Finding a crystal with a set surface energy among films with (110) faces that contain silver

We searched 16 films with (110) faces that contain silver for one with a surface energy of 1.534 J/m² (within 0.030 J/m²). Candidates were calculated one after another with EAM in LAMMPS. Each candidate's mean nearest-neighbour distance had been calculated earlier. These values are given below.

\begin{tabular}{lrrr}
\hline
candidate & crystal structure & film & mean nearest-neighbour distance (Å) \\
\hline
Al5NiAg2(110) & Pmm2 & 4.7 Å & 2.697 \\
TiAg2Au(110) & P4/mmm & 9.5 Å & 2.812 \\
AlCoAgPt(110) & F-43m & 4.3 Å & 2.599 \\
Cu2AgPt(110) & Pmm2 & 6.6 Å & 2.565 \\
AgPb(110) & CsCl type & 15.5 Å & 3.044 \\
Co2CuAg(110) & P4mm & 3.8 Å & 2.477 \\
ZrAg5(110) & P4/mmm & 4.1 Å & 2.837 \\
Co2Ag(110) & I4/mmm & 3.8 Å & 2.478 \\
Ag8Au(110) & I4/mmm & 18.2 Å & 2.853 \\
Ag(110) & fcc & 5.7 Å & 2.823 \\
CoAg(110) & P4/nmm & 5.8 Å & 2.517 \\
ZrAg(110) & P4/nmm & 7.3 Å & 2.888 \\
Al2CuAg(110) & P4mm & 4.0 Å & 2.671 \\
NiCu2Ag(110) & P4mm & 7.6 Å & 2.522 \\
Ti2Ag(110) & I4/mmm & 10.4 Å & 2.881 \\
AgAu(110) & P4/mmm & 8.2 Å & 2.775 \\
\hline
\end{tabular}

We used a trend from earlier results for films with (110) faces that contain silver: those with a larger mean nearest-neighbour distance mostly have a lower surface energy.

A first calculation for Ag(110) gave 0.762 J/m².

The result fell short of the target, so we went to Co2CuAg(110), whose mean nearest-neighbour distance of 2.477 Å is smaller. It gave 1.556 J/m².

This was the crystal we were looking for, so the search ended after two runs.